I looked for a density of states near the Fermi level of 1.01 states/eV per atom, within 0.02 states/eV per atom, among 12 films that contain titanium. Each candidate was calculated in turn, using PBE in VASP.

Below is what earlier calculations give for the mean nearest-neighbour distance of each candidate.

<table>
<tr><th>candidate</th><th>crystal structure</th><th>film</th><th>mean nearest-neighbour distance (Å)</th></tr>
<tr><td>TiAlCoNi(110)</td><td>P4mm</td><td>6.3 Å</td><td>2.457</td></tr>
<tr><td>TiCu(100)</td><td>–</td><td>8 Å, Cu at the surface</td><td>2.579</td></tr>
<tr><td>Zr2TiN3(110)</td><td>I4/mmm</td><td>4.5 Å</td><td>2.163</td></tr>
<tr><td>Ti2Pt2Si3Ge(010)</td><td>–</td><td>9 Å, Ge at the surface</td><td>2.437</td></tr>
<tr><td>Ti4NbN5(001)</td><td>Immm</td><td>7.6 Å</td><td>2.022</td></tr>
<tr><td>Ti2CN(11-20)</td><td>R-3m</td><td>7.6 Å</td><td>2.061</td></tr>
<tr><td>HfTi2N3(10-10)</td><td>P-3m1</td><td>5.4 Å</td><td>1.959</td></tr>
<tr><td>Hf2TiN3(010)</td><td>Immm</td><td>8.9 Å</td><td>2.144</td></tr>
<tr><td>TiVC2(10-10)</td><td>R-3m</td><td>4.3 Å</td><td>1.962</td></tr>
<tr><td>ZrTi2N3(001)</td><td>Immm</td><td>13.9 Å</td><td>2.115</td></tr>
<tr><td>Ti4PtSi3(001)</td><td>–</td><td>10 Å, Pt at the surface</td><td>2.486</td></tr>
<tr><td>HfTi2TaSi4(010)</td><td>–</td><td>10 Å, Ta at the surface</td><td>2.502</td></tr>
</table>

The choice follows a trend seen for films that contain titanium: where the mean nearest-neighbour distance is larger, the density of states near the Fermi level is mostly higher too.

I started with HfTi2N3(10-10), which gave 0.53 states/eV per atom.

Too low. Next was HfTi2TaSi4(010), with a larger mean nearest-neighbour distance of 2.502 Å. The result was 0.68 states/eV per atom.

That is too low, so I picked a crystal with a larger mean nearest-neighbour distance: TiCu(100), at 2.579 Å. It gave 1.01 states/eV per atom.

That matches 1.01 states/eV per atom within the tolerance. This is the one. It took three runs.